### A wanted surface energy and where to find it among films with (11-20) faces

In this example we search 13 films with (11-20) faces for a surface energy of 1.36 J/m², allowing 0.07 J/m², and we calculate the surface energy of one candidate at a time with PBE in VASP. Before starting, we list the mean nearest-neighbour distance of each candidate, which is known from earlier calculations.

\begin{tabular}{lrrr}
\hline
candidate & crystal structure & film & mean nearest-neighbour distance (Å) \\
\hline
TiNiSi4(11-20) & R-3m & 7.3 Å & 2.3460 \\
KScTeS(11-20) & R3m & 6.1 Å & 2.7376 \\
LaCuO2(11-20) & R-3m & 5.8 Å & 1.9366 \\
ScAlO3(11-20) & R-3 & 10.2 Å & 1.9072 \\
GaP(11-20) & wurtzite & 9.7 Å & 2.3540 \\
Li2NbBiO6(11-20) & R-3 & 7.9 Å & 1.9501 \\
Ag2BrCl(11-20) & R-3m & 6.1 Å & 2.7750 \\
TiSiC2(11-20) & P3m1 & 8.1 Å & 1.8850 \\
InSb2P3(11-20) & P-6m2 & 9.3 Å & 2.5068 \\
TaC(11-20) & P6\_3mc & 6.9 Å & 2.0375 \\
AlIn4As4P(11-20) & R3m & 6.4 Å & 2.5757 \\
MgPtO2(11-20) & R-3m & 8.9 Å & 1.9567 \\
InAuTe2(11-20) & P3m1 & 6.9 Å & 2.7574 \\
\hline
\end{tabular}

For films with (11-20) faces, earlier results suggest that the mean nearest-neighbour distance and the surface energy tend to move in opposite directions: a larger mean nearest-neighbour distance mostly comes with a lower surface energy. This helps us choose among the candidates. The search opens with InAuTe2(11-20), whose calculated surface energy is 0.15 J/m². Since the value is too low, the search turns to a smaller mean nearest-neighbour distance, choosing TaC(11-20) (2.0375 Å). It gives 2.16 J/m². The straight line through the two most recent results reaches the target at a mean nearest-neighbour distance of about 2.3240 Å. Choosing the nearest remaining crystal, TiNiSi4(11-20) with 2.3460 Å, we find 1.41 J/m². With this result inside the tolerance, we have found the crystal we were looking for.